# Search over biaxial strain in the (001) plane for a wanted density of Hf2TiSiO8 (I-4m2)

For Hf2TiSiO8 (I-4m2), the biaxial strain in the (001) plane was sought at which the density equals 6.77 g/cm³, within 0.01 g/cm³. The answer was obtained from LDA calculations in GPAW 26.7.0. Runs can only be carried out at the following settings: -1, 0, +1 and +2 %.

The search was started at 0 %, where 6.96 g/cm³ was obtained. The run so far gave a value that is too high, and stretching a crystal usually lowers its density. This points towards +1 %, which was run next and gave 6.87 g/cm³. The last two runs, joined by a straight line, reach the target at about +2.1 %. The run at +2 %, the nearest available setting, gave 6.77 g/cm³. The tolerance is met by this value, so the search was concluded.